### Finding the strain along [001] under uniaxial stress that gives Ir (fcc) a chosen Drude plasma energy

Using PBE in SIESTA, we look for the strain along [001] under uniaxial stress that brings the Drude plasma energy of Ir (fcc) to 10.33 eV, within 0.01 eV. You may choose only among 0, +1.2, +2.4 and +3.6 %, since no other settings can be run.

A first calculation at +1.2 % yields 10.41 eV. We are above the target, but one run cannot tell us the direction. A second run at +3.6 % gives 10.25 eV.

Following a straight line through the last two points, the target should lie near +2.4 %. So the next run is at +2.4 %, the closest setting, and gives 10.33 eV. With this result close enough to 10.33 eV, the search ends after three runs.